# Finding a target formation energy among crystals of space group Cm

The question here is which of 14 crystals of space group Cm reaches a formation energy of -0.97 eV/atom, within 0.09 eV/atom. Candidates are calculated one after the other with PBE, using VASP 6.6.1.

For each candidate, the mean nearest-neighbour distance is already known from previous calculations. These values are listed below.

| candidate | mean nearest-neighbour distance (Å) |
|---|---|
| Ge2SnTe3 | 2.896 |
| CdPbSeS | 2.665 |
| Al3In2SbAs4 | 2.543 |
| TaNbAs3P | 2.588 |
| Mg2SiGeO6 | 1.829 |
| Ga4B3P7 | 2.112 |
| Al2GaIn2As4P | 2.489 |
| GdAlGa2O6 | 1.918 |
| GeSnSb2Se5 | 2.691 |
| Mg4ZnCd3Se3S5 | 2.483 |
| CdCu2O3 | 1.992 |
| SrCaSnPbO6 | 2.169 |
| Sb4Te5Se | 2.981 |
| Zn2Cd2HgTe5 | 2.746 |

Earlier results for crystals of space group Cm show that those with a larger mean nearest-neighbour distance mostly have a higher formation energy. This guides the choice of candidates.

First, Zn2Cd2HgTe5 is calculated. Its formation energy is -0.39 eV/atom.

The last result is too high, so a crystal with a smaller mean nearest-neighbour distance is next: Mg4ZnCd3Se3S5, whose mean nearest-neighbour distance is 2.483 Å. It gives -1.00 eV/atom.

The search stops here, since this crystal is the one that was looked for.